Calculations with PBEsol in VASP were used to determine at which pressure the volume per atom of CdGeO3 (R-3c) comes to 9.6 Å³, within 0.1 Å³. Runs are available at 0, 5, 10 and 20 GPa and at no other settings, which means the setting in question can only be one of these.

A first calculation at 5 GPa yields 10.2 Å³. It is known that pressure lowers the volume per atom. With the current value too high, this pointed the search toward 20 GPa, and the run there gave 9.6 Å³. This lies within the tolerance, so the search ends here after two runs.